Goal: find the strain along [0001] under uniaxial stress at which the volume per atom of GeSiC2 (P-6m2) is 14.188 Å³, give or take 0.010 Å³. The calculations are done with PET-OMAD-S+D3(BJ) in UPET. Only a fixed set of settings is available for runs, namely -1, -0.5, 0, +0.5 and +1 %.

Starting at 0 %, we get 14.098 Å³. The value so far is too low. Since stretching a crystal usually gives it more volume, the next setting to try is +1 %, and it gives 14.221 Å³. The last two runs, joined by a straight line, point to about +0.73 %. So we take +0.5 %, the closest available setting, which gives 14.152 Å³. Neither +0.5 % nor +1 % gets within the tolerance, even though the target of 14.188 Å³ lies between their results and no other setting sits between them. +1 % comes closest with 14.221 Å³. Drawing a straight line between the two results gives about +0.76 % for the target.